Determination of the shear strain between [11-20] and [0001] at which GaP (wurtzite) attains a specified mean nearest-neighbour distance

The aim is a mean nearest-neighbour distance of 2.351 Å (tolerance 0.001 Å) for GaP (wurtzite), to be reached by adjusting the shear strain between [11-20] and [0001]. All runs are carried out with UPET at the PET-MAD-S 1.6 level. The available settings are restricted to 0, +1.2, +2.4 and +3.6 %.

A first calculation is made at 0 %, with the result 2.358 Å.

The first run was made at an extreme of the available settings, and the value obtained was too high. Only the settings on one side therefore remain, and +2.4 % is taken next. It gives 2.352 Å. The result agrees with the target, 2.351 Å, to within the tolerance. The search is therefore stopped.